For GaAlN2 (P3m1), the biaxial strain in the (0001) plane giving a mean nearest-neighbour distance of 1.9034 Å, with a tolerance of 0.0020 Å, was searched for. The calculations were carried out at the PBE level using CP2K. Calculations can be performed only at the following settings: -2, -1, 0 and +2 %.

At 0 %, a value of 1.9196 Å was obtained in the first run. So far the result is too high. It is known that stretching a crystal usually moves its atoms apart. Accordingly, -2 % is chosen as the next setting, and 1.9038 Å is obtained. This lies within the tolerance, and the search is ended.